### Finding the pressure at which TiSnS4 (P3m1) reaches a target band gap

At which pressure does the band gap of TiSnS4 (P3m1) come to 0.32 eV, within 0.01 eV? This was determined from PBE+D3(BJ) calculations in GPAW. Only the settings 0, 0.5, 1, 1.5 and 2 GPa are accessible in the present set of runs.

Our initial setting of 0 GPa gives 0.37 eV. 0.5 GPa was tried next, because the first run, made at the end of the range of settings, gave a value that was too high and left candidates on one side only. It gave 0.32 eV. The target is thus reached at 0.5 GPa, with 0.32 eV, after two runs.